# Biaxial strain in the (0001) plane and the minimum direct gap of SiC (wurtzite)

The task is to find the biaxial strain in the (0001) plane that brings the minimum direct gap of SiC (wurtzite) to 4.337 eV. A deviation of up to 0.010 eV is accepted. We use r2SCAN in Quantum ESPRESSO. A separate relaxation with PBE gave the crystal structures used here. Only the settings -1, -0.5, 0, +0.5 and +1 % are available for runs.

We start at -1 %. The result is 4.551 eV. The search started from an extreme setting. That run gave a value that was too high. All remaining settings therefore lie on one side. The next choice was -0.5 %, which gave 4.479 eV. The last two runs suggest, on a straight line, about +0.49 %. So the next run is at +0.5 %, the nearest setting. It gives 4.334 eV. The result lies within the tolerance. No further runs are needed.